We searched 12 films that contain aluminium for an electron affinity of 4.6 eV (within 0.1 eV). The electron affinity of each candidate was computed in turn with PBEsol in VASP. Each candidate's band gap is already available from earlier calculations, and we list these values here.

```
candidate,crystal structure,film,band gap (eV)
Li4TaAlO6(010),Amm2,10.3 Å,3.228
Al6SeC3S2(10-10),P31m,5.2 Å,0.802
GaAlSb2(100),P-4m2,10.9 Å,0.445
Al3Ga2As2P3(010),Cm,7.8 Å,1.120
Al4GaSb4P(11-20),R3m,8.5 Å,0.691
AlP(110),zinc blende,11.6 Å,1.133
Al4SbAsP2(11-20),R3m,10.0 Å,0.328
Sc2AlN3(100),C2/m,9.2 Å,0.741
GaAl3N4(100),Pmn2_1,6.3 Å,2.528
AlN(10-10),P6_3/mmc,14.3 Å,1.879
Al4GaAs2P3(11-20),R3m,3.9 Å,1.939
AlSiP3(001),Pnma,6.1 Å,1.133
```

Earlier results for films that contain aluminium show that those with a larger band gap mostly have a smaller electron affinity, and we use this to guide the choice among them.

Calculating GaAl3N4(100) first, we find an electron affinity of 3.4 eV.

Since the value is too low, the next candidate should have a smaller band gap. We chose AlP(110), with 1.133 eV, and found 4.6 eV.

This is close enough to 4.6 eV to satisfy the tolerance, and we take this crystal as the result.